To find which of 11 crystals of two elements reaches a mean nearest-neighbour distance of 2.7655 Å (within 0.0300 Å), I calculated candidates one after the other using SevenNet-l3i5 in SevenNet.

Here are the known values of the mean atomic mass for all the candidates.

| candidate | mean atomic mass (u) |
|---|---|
| CrN (I4/mmm) | 33 |
| TiZn (CsCl type) | 57 |
| Li2F3 (R-3c) | 14 |
| Ti3Pt (Pm-3n) | 85 |
| TiSi (Pnma) | 38 |
| ZnTe (NiAs type) | 96 |
| CdO (P6_3mc) | 64 |
| Ge7C (P-43m) | 65 |
| TbP (rock salt) | 95 |
| Hf3As2 (C2/m) | 137 |
| FePd3 (Cu3Au type) | 94 |

To choose, I relied on what earlier results show for crystals of two elements: where the mean atomic mass is higher, the mean nearest-neighbour distance is mostly larger too. Starting with ZnTe, I got a mean nearest-neighbour distance of 2.8942 Å. To bring the value down, I chose Ti3Pt, with a lower mean atomic mass of 85 u, and it gave 2.5966 Å. The last two results, joined by a straight line, point to a mean atomic mass of about 91 u. Among those left, FePd3 is closest with 94 u. Its result was 2.7562 Å. That puts it within the tolerance, so I stopped the search with this crystal.